Among 13 crystals of space group F222, the aim is one with a Drude plasma energy of 4.291 eV, give or take 0.080 eV. The Drude plasma energy is calculated with r2SCAN in the unnamed plane-wave code for one candidate after another. Earlier calculations already give the volume per atom of each candidate, as the table shows.

```
candidate   volume per atom (Å³)
TiVSi4                     13.20
ZrTiSi2Ge2                 16.19
ZrTiSi4                    15.36
TiNbSi2Ge2                 15.13
TiTaSi2Ge2                 15.05
TiSiGe                     14.89
WSiGe                      14.22
HfTiSi2Ge2                 15.88
TiMoSi2Ge2                 14.58
TiWSi2Ge2                  14.61
TaSiGe                     15.39
TiVSi2Ge2                  14.13
TiWSi4                     13.66
```

Among crystals of space group F222, a larger volume per atom has mostly gone together with a higher Drude plasma energy in earlier results, and that pattern guides the search.

The first candidate is TiWSi4, and its Drude plasma energy comes out as 3.325 eV. To bring the value up, a crystal with a larger volume per atom is chosen: TiMoSi2Ge2, at 14.58 Å³. It gives 3.227 eV. That result for TiMoSi2Ge2 does not fit the rule of thumb, showing that more than volume per atom is at play. More candidates remain to be tried. To bring the value up, a crystal with a larger volume per atom is chosen: HfTiSi2Ge2, at 15.88 Å³. It gives 5.404 eV. Going by a straight line through the last two results, the target should sit at a volume per atom of about 15.22 Å³. Next comes TiNbSi2Ge2 (15.13 Å³), giving 4.218 eV. That matches the target of 4.291 eV, so this crystal is the one sought.